Search for the strain along [11-20] under uniaxial stress that brings the volume per atom of GaIn5N6 (P3m1) to 14.76 Å³, within 0.01 Å³. The values are calculated with PBEsol in VASP 6.6.1. The calculations can be done at -3, -2, -1 and 0 % and at no other setting.

Start at 0 %. Result: 14.81 Å³. Because stretching a crystal usually gives it more volume and the current value is too high, the next setting to try is −2 %. This yields 14.69 Å³. The last two runs define a straight line. It hits the target near −0.8 %. The run at −1 %, the nearest setting, gives 14.76 Å³. The result is close enough to the target 14.76 Å³. No further run is needed.